To see at which thickness of a film with (110) faces LaSO (Cmce) attains an ionisation energy of 3.62 eV, within 0.02 eV, we run a sequence of calculations with PBE in CP2K. The crystal structures were relaxed beforehand with r2SCAN. We should keep in mind that runs can only be made at the following settings: 5.4, 8, 10.7 and 13.4 Å.

Starting at 13.4 Å, we find 3.40 eV.

The first run used a setting at one end of the available range, and its value came out too low. Only settings on one side remain, so the next run uses 8 Å. It gives 3.61 eV. That lies within the tolerance of the target, so the search ends here.